The task was to set the biaxial strain in its plane so that Mo2Se3S (single layer) had a minimum direct gap of 1.700 eV, within 0.010 eV. Calculations with rSCAN in GPAW answered it. We could run the calculations at -1.5, -0.75, 0, +0.75 and +1.5 % and at no other settings.

The first run was at +0.75 %. It gave 1.491 eV. That was too low. One run did not show which way to go, so we tried 0 %. It gave 1.560 eV. From the last two runs, a straight line gave about -1.52 %. We took -1.5 %, the closest available. It gave 1.703 eV. The result was close enough to the target of 1.700 eV. The search ended after three runs.

The table shows each run in turn, from the first to the last.

```
strain (%),minimum direct gap (eV)
0.75,1.491
0,1.560
-1.5,1.703
```